Among 8 crystals of space group P6/mmm that contain copper, we look for a c-axis product of resistivity and mean free path of 6.975 ×10⁻¹⁶ Ω m², allowing a tolerance of 0.090 ×10⁻¹⁶ Ω m². The c-axis product of resistivity and mean free path is computed with r2SCAN in the unnamed plane-wave code, one candidate at a time.

As a starting point, the table below gives the volume per atom of each candidate, taken from earlier calculations.

| candidate | volume per atom (Å³) |
|---|---|
| TaCu2 | 13.5 |
| Cu2Mo | 12.8 |
| LiCu2 | 12.3 |
| MgCu2 | 14.0 |
| Cu2W | 12.9 |
| TiCu2 | 13.0 |
| Ni3CuSn2 | 15.9 |
| LaCu2 | 20.6 |

Among crystals of space group P6/mmm that contain copper, a larger volume per atom has mostly gone together with a larger c-axis product of resistivity and mean free path in earlier results, and the choice of candidates is guided by this. We start with TaCu2, which gives 7.371 ×10⁻¹⁶ Ω m². This is too high, so a crystal with a smaller volume per atom comes next: Cu2W, whose volume per atom is 12.9 Å³. It gives 6.954 ×10⁻¹⁶ Ω m². This crystal matches the target of 6.975 ×10⁻¹⁶ Ω m² within the tolerance and is the one that was looked for.